## Finding the pressure that gives LiV4BiO12 (P-1) a chosen band gap

We want the pressure that brings the band gap of LiV4BiO12 (P-1) to 1.54 eV, to within 0.02 eV. Calculations with LDA in GPAW are used to find it. Before these calculations, the structures had been relaxed with r2SCAN. Calculations are available only at the following settings: 0, 2.5, 5, 7.5 and 10 GPa.

A first run at 5 GPa yields 1.33 eV.

The result lies below the target. A second run at 10 GPa is needed to find the direction, and it gives 1.22 eV.

Since the last step went the wrong way, we switch to 2.5 GPa and get 1.41 eV.

A straight line through the last two runs reaches the target at about −2.6 GPa. The nearest setting available is 0 GPa, which gives 1.53 eV.

With that, the target is reached within the tolerance and the workflow stops.

For reference, all of the runs are collected here in the order they were carried out.

```
pressure (GPa),band gap (eV)
5,1.33
10,1.22
2.5,1.41
0,1.53
```